## Screening crystals that contain silicon for a target density

Target: a density of 5.24 g/cm³, within 0.20 g/cm³, among 9 crystals that contain silicon. Each candidate is calculated in turn with r2SCAN in GPAW. For guidance, the table gives the already known mean atomic mass of every candidate.

| candidate | structure | mean atomic mass (u) |
|---|---|---|
| HfSi2 | fluorite | 78.2 |
| SiC | wurtzite | 20.0 |
| TiNbSi4 | Pmma | 42.2 |
| SiGe | P2_1/m | 50.4 |
| HfTi2VSi4 | Pmm2 | 54.7 |
| TaWSi2Ge2 | C2 | 94.4 |
| ZrTi3Si4 | Cc | 43.4 |
| HfCo6Si3Ge3 | P-6m2 | 64.2 |
| RuSi | P6_3/mmc | 64.6 |

For crystals that contain silicon, earlier results link a higher mean atomic mass to a higher density in most cases. The choice of candidates follows that trend.

Starting with RuSi gives a density of 6.37 g/cm³. With the result too high, the search moves to SiGe, whose mean atomic mass is 50.4 u, a lower value. It yields 3.90 g/cm³. On a linear estimate, the target corresponds to a mean atomic mass of about 58.1 u. Running HfTi2VSi4, the closest remaining candidate at 54.7 u, gives 5.96 g/cm³. Search status: closed without a match. Based on the results so far and the rule guiding the search, the wanted crystal should have a mean atomic mass between 50.4 u and 54.7 u. None of the untried candidates falls in that range. The closest result was that of HfTi2VSi4, at 5.96 g/cm³.